Target for Pd (fcc): a Young's modulus of 117.19 GPa, within 20.00 GPa. I change the share of Pd replaced by Ir and calculate each setting with PBE in VASP. I can only run the calculations at 0, 25, 50, 75 and 100 %.

Starting at 25 %, I get 223.45 GPa.

Above target. One run is not enough to choose a direction, so next is 0 %, giving 116.85 GPa. Good enough: the result is within tolerance, and I made two runs in total.